### Finding a target band gap among crystals of space group C2/m

Among 9 crystals of space group C2/m, which one has a band gap of 1.5 eV to within 0.2 eV? We calculate the band gap with HSE06@PBE in GPAW, taking one candidate at a time. The geometries entering these calculations come from an earlier relaxation with r2SCAN. Before the search begins, the mean atomic mass is known for all candidates. The values are listed below.

| candidate | mean atomic mass (u) |
|---|---|
| RbAuCl3 | 77.76 |
| MgCd2C3N6 | 30.77 |
| YGaN2 | 46.66 |
| Zn2GeSnO6 | 41.81 |
| Zr3HfO8 | 48.35 |
| SrCaZn4P4 | 51.31 |
| K5Br2Cl3 | 46.16 |
| Cd3Pb9Te6Se4S2 | 139.48 |
| ZrO2 | 41.07 |

Among crystals of space group C2/m, a higher mean atomic mass mostly goes with a smaller band gap, as earlier results show. This tells us which candidates to try first. For YGaN2, the first candidate, the calculation yields 2.7 eV. This is too high, so the next candidate should have a higher mean atomic mass. We take RbAuCl3, with a mean atomic mass of 77.76 u, and obtain 1.5 eV. This is close enough to the target of 1.5 eV, so this is the crystal we set out to find.